# Adjusting the lattice parameter a of Ag (P6_3/mmc) by pressure

Using PBEsol in the unnamed code, we look for the pressure at which Ag (P6_3/mmc) reaches a lattice parameter a of 2.8429 Å, allowing a deviation of 0.0040 Å. We cannot choose the setting freely, because runs are possible only at 0, 2.5, 5 and 7.5 GPa.

The search begins at 0 GPa, where the value is 2.8728 Å. As pressure usually shortens the lattice parameters, and the present value is too high, the search moves towards 5 GPa. With this setting we obtain 2.8348 Å. The target thus lies between the results at 0 GPa and 5 GPa, so the next run is at 2.5 GPa, between the two. It gives 2.8530 Å. At this point the target of 2.8429 Å is bracketed by the neighbouring settings 2.5 GPa and 5 GPa, yet both results still miss the tolerance. The closest result belongs to 5 GPa, namely 2.8348 Å. If we join the two results by a straight line, it crosses the target at about 3.9 GPa.

For reference, the runs described in this section are gathered below, listed in the order in which they were performed.

| pressure (GPa) | a (Å) |
|---|---|
| 0 | 2.8728 |
| 5 | 2.8348 |
| 2.5 | 2.8530 |